# Searching over the strain along [010] under uniaxial stress to reach a target transverse strain for TaNbAsP (Cm)

The task was to find the strain along [010] under uniaxial stress that brought the transverse strain of TaNbAsP (Cm) to 0.51 %, within 0.09 %. Each run was a SevenNet-l3i5 calculation done in SevenNet. We restricted ourselves to -2.4, -1.2, +1.2 and +2.4 %, because no calculations could be carried out at any other setting.

The first run, at +1.2 %, gave -0.44 %. At this point the value was too low. We knew that a crystal that is stretched in one direction usually shrinks across it, so we chose -2.4 % as the next setting, on the side that this pointed to. It gave 0.92 %. The last two runs defined a straight line, which met the target at about -1.3 %. We chose -1.2 % as the nearest setting, and it gave 0.46 %. This was within the tolerance, so the search stopped here.